For Pt2SnSb2Te6 (R3m), we search for the biaxial strain in the (0001) plane that gives a density of 7.99 g/cm³, within 0.01 g/cm³, using rev-vdW-DF2 as implemented in CP2K. We compute this quantity only at -3, -2, -1 and 0 %.

The first run, at 0 %, gives 7.95 g/cm³. So far the value is too low. The known trend that stretching a crystal usually lowers its density points toward -1 %, and the run there produces 7.99 g/cm³. The result meets the tolerance, and no further runs are needed.